## The pressure at which BaCaSeO (P4/mmm) reaches the minimum direct gap I was after

Using PBE in VASP, I looked for the pressure at which the minimum direct gap of BaCaSeO (P4/mmm) equals 1.50 eV to within 0.01 eV. The settings available to me were limited to 0, 1.5, 3 and 4.5 GPa.

I began with 0 GPa, which gives 1.64 eV. At the edge of the available range, the first setting gives a value above the target. The search is thus restricted to one side. Setting 1.5 GPa is tried next and yields 1.59 eV. Fitting a straight line to the last two runs points to about 4.2 GPa. The nearest setting, 4.5 GPa, gives 1.50 eV. That result lies within the tolerance, so three runs were all it took.